We want the pressure at which the melting point of AlPd (CsCl type) reaches 2235 K, within 50 K, and we find it with r2SCAN calculations in VASP. A machine-learned potential gave a first melting point, which was then corrected to r2SCAN. Here the calculations cover 0, 5, 10 and 20 GPa and no other settings.

At 20 GPa, our first calculation gives 2685 K.

Starting at an end of the range, we get a value that is too high. That leaves one direction to search in. 10 GPa comes next and gives 2245 K. This one lands close enough to 2235 K, inside the tolerance, and the search ends.